Using VASP with PBE, we calculate the density of 13 crystals of two elements one by one until one comes to 8.41 g/cm³, within 0.50 g/cm³.

For every candidate, the mean atomic mass is known beforehand and given below.

| candidate | mean atomic mass (u) |
|---|---|
| RbCu2 (fluorite) | 70.85 |
| W3Se (Cu3Au type) | 157.62 |
| MgH2 (P4_122) | 8.77 |
| KI2 (CdI2 type) | 97.63 |
| Be7Te (P-62m) | 23.84 |
| Ti2Pd (I4/mmm) | 67.38 |
| ZnPt (P4/mmm) | 130.23 |
| Hf3N (ReO3 type) | 137.37 |
| HfSi (Pnma) | 103.29 |
| Ti3As4 (P-43m) | 63.33 |
| PdPt2 (I4/mmm) | 165.53 |
| Ga2S3 (Cc) | 47.13 |
| Mg2Br3 (P1) | 57.66 |

Earlier results for crystals of two elements show that those with a higher mean atomic mass mostly have a higher density. This guides the choice of candidates.

The calculation for W3Se, the first candidate, yields a density of 15.78 g/cm³.

This is too high, so the next candidate has a lower mean atomic mass: KI2, with 97.63 u. It gives 3.46 g/cm³.

A straight line through the last two results puts the target at a mean atomic mass of about 121.73 u. Of the remaining candidates, ZnPt comes nearest (130.23 u), and it gives 14.80 g/cm³.

From the last two results, a linear estimate points to a mean atomic mass of roughly 111.86 u. Among those left, HfSi is closest with 103.29 u. It returns 10.00 g/cm³.

Status: no match found. The rule guiding the search, together with the results so far, puts the required mean atomic mass between 97.63 u and 103.29 u. None of the candidates not yet computed lies there. Closest result: HfSi, with 10.00 g/cm³.